Our aim is to tune the biaxial strain in the (0001) plane until the effective hole mass of Li2TaNbO6 (R3) equals 2.71 mₑ within 0.03 mₑ, with every step computed using GLLB-SC in GPAW 26.7.0. Before these calculations, the crystal structures had been relaxed with a different method, namely PBE. In answering it, we can draw only on calculations at -2, -1, 0 and +1 %, the settings at which runs are possible.

The search opens with a run at 0 %, and the result is 2.48 mₑ. This is too low, and a single run does not tell us which way to move, so a second run is made at +1 %. It gives 2.70 mₑ. Since this is within the tolerance, no further runs are needed, and the search ends after two runs.